Which of 14 crystals that contain oxygen has a minimum direct gap of 8.24 eV, within 0.20 eV? We answer this by calculating the minimum direct gap with PBE0@PBE in GPAW, one candidate after the other. The crystal structures were relaxed beforehand with LDA, a different method from the one used for these values. The following table gives the known mean atomic mass of each candidate.

```
candidate  structure  mean atomic mass (u)
Bi2SeO2       I4/mmm                 105.8
HfO2        fluorite                  70.2
ZrHfSi2O8      I-4m2                  37.8
Al2GaInO6      P-3m1                  33.5
Hf2NbIrO8       Cmm2                  64.2
SiGeO4          Cmmm                  27.5
SiO2          rutile                  20.0
Sr3P2O8         R-3m                  34.8
Sr2TaBiO6       I4/m                  66.1
LiYS2O8         Amm2                  24.0
MgZnO2        P4/mmm                  30.4
Y2HfSiO7          Cm                  45.1
Na2TaNbO6     P4/mmm                  41.6
CO2         P4_12_12                  14.7
```

For crystals that contain oxygen, earlier results suggest that the minimum direct gap is mostly smaller when the mean atomic mass is higher. The choice of candidates follows this trend.

The search begins with Y2HfSiO7, whose minimum direct gap is 7.35 eV.

The result is below the target. We move to a crystal with a lower mean atomic mass, Sr3P2O8 at 34.8 u, and obtain 8.70 eV.

A straight line through the last two results puts the target at a mean atomic mass of about 38.3 u. Of the candidates left, ZrHfSi2O8 comes nearest (37.8 u), and it gives 8.29 eV.

Since this matches 8.24 eV within the tolerance, the search ends with this crystal.